Using MACE-MPA-0 in MACE 0.3.16, we search for the biaxial strain in the (001) plane that gives Co7Cu (P4/mmm) a mean nearest-neighbour distance of 2.466 Å, within 0.001 Å. Calculations were possible only at -1.5, -1, -0.5 and 0 %.

We start at 0 %, which gives 2.471 Å. The value so far is too high. Since stretching a crystal usually moves its atoms apart, the next setting should lie on the side that corrects this, so we try −1 %, which gives 2.466 Å. That is close enough to the target of 2.466 Å, and the search stops after two runs.